Finding the strain along [100] under uniaxial stress that gives Ni3Sn2Bi2 (Cm) the density we want

We want the strain along [100] under uniaxial stress at which the density of Ni3Sn2Bi2 (Cm) reaches 9.94 g/cm³, within 0.01 g/cm³, and we find it with PET-OMat-S calculations in UPET 0.3.1. The settings we can actually compute are 0, +1, +2 and +3 %, and that is the full list.

We start at 0 % and get 9.99 g/cm³. Right now we are too high. Here the physics helps: stretching a crystal usually lowers its density. That points us to +1 %, which gives 9.94 g/cm³. Close enough: the result sits within the tolerance, so the search ends here.